For ScTaSn2O6 (Fm-3m), the pressure that gives a mean nearest-neighbour distance of 2.1688 Å, within 0.0030 Å, is sought here with LAK in VASP. Calculations can be carried out only at the following settings: 0, 5, 10 and 20 GPa.

The search starts at 20 GPa, which gives 2.1257 Å. It is known that pressure usually brings the atoms closer together. With the current value too low, the search moves to 5 GPa, and the run returns 2.1680 Å. This meets the target of 2.1688 Å within the tolerance, and no further runs are needed after two runs.